# Finding the thickness of a film with (110) faces that gives Au (bcc) the wanted work function

I need the thickness of a film with (110) faces at which Au (bcc) has a work function of 5.465 eV, with a tolerance of 0.010 eV. To find it I ran PBEsol calculations in VASP 6.6.1 at several settings. I can run the calculation at 4.6, 6.9, 9.2 and 11.5 Å and at no other setting.

Starting point: 11.5 Å, with a result of 5.184 eV.

I began at one end of the available settings. The value was too low, so the only settings left to try were on one side, and I continued with 9.2 Å. It gave 5.250 eV.

Since the change went the right way but fell short, the next setting is 4.6 Å, further along. Result: 5.463 eV.

That is within tolerance, so I stopped there.